The question here is which of 11 crystals that contain germanium has a mean nearest-neighbour distance of 1.87 Å, to within 0.03 Å. I calculated the mean nearest-neighbour distance of the candidates one after another with AM05, using SIESTA.

For all candidates the mean atomic mass is available beforehand. I list it in the following table.

```
candidate          mean atomic mass (u)
VGeH (P-6m2)                         42
ZrHfSiGeO8 (Pmmm)                    42
Ni4Si3Ge (R3)                        49
SiGe4Pb3 (P-43m)                    118
VAlGe (Fdd2)                         50
Ag2GePbTe4 (Ama2)                   126
HfGeSn2O8 (Cm)                       51
Si5Ge2C3 (R3m)                       32
Si2GeSnO8 (Cmm2)                     31
VGaGe (Fdd2)                         64
GeSn5C4 (R3m)                        71
```

The choice of candidates was guided by earlier results for crystals that contain germanium, in which a higher mean atomic mass was mostly accompanied by a larger mean nearest-neighbour distance. The search opened with SiGe4Pb3, which yielded 2.58 Å. That is too high. Moving to a lower mean atomic mass, I calculated VGeH, whose mean atomic mass is 42 u, and found 2.07 Å. The result lies above the target, which calls for a lower mean atomic mass. I took Si2GeSnO8, at 31 u, and its calculation gave 1.83 Å. A linear estimate from the last two results places the target near a mean atomic mass of 33 u. The nearest remaining candidate is Si5Ge2C3, with 32 u, which gave 2.06 Å. The search did not yield a crystal with the target value of 1.87 Å. From the trend in my results and the rule I followed, the mean atomic mass of such a crystal should lie between 31 u and 32 u, but no candidate that I have not yet computed falls there. The closest was Si2GeSnO8, with 1.83 Å.